Among 10 crystals of three elements, the aim was to find one with a transverse speed of sound of 3.63 km/s within 0.10 km/s. The transverse speed of sound was calculated for one candidate at a time with MACE-MPA-0 in MACE. Previously calculated values of the mean nearest-neighbour distance for the candidates are summarised below.

```
candidate             mean nearest-neighbour distance (Å)
Hf3Cr2Al3 (P6_3/mcm)                                 2.66
TaNb2C3 (Immm)                                       2.24
TiSiO4 (Pmn2_1)                                      1.84
LaNbC2 (P4/mmm)                                      2.46
ZnCd2S3 (P3m1)                                       2.46
Ca2SnO4 (Pbam)                                       2.18
Zn6CuO7 (Imm2)                                       1.99
GaB6As (C2)                                          1.82
MgPbSe2 (R-3m)                                       2.88
ZnFe6Ge (P2/m)                                       2.49
```

Earlier results for crystals of three elements showed that those with a larger mean nearest-neighbour distance mostly had a lower transverse speed of sound. This guided the choice of candidates. The initial candidate, MgPbSe2, gave a transverse speed of sound of 2.05 km/s. The next candidate, LaNbC2, was chosen for its smaller mean nearest-neighbour distance of 2.46 Å, because the previous value was too low. It gave 3.57 km/s. This matched the target of 3.63 km/s within the tolerance, so this crystal was the one being looked for.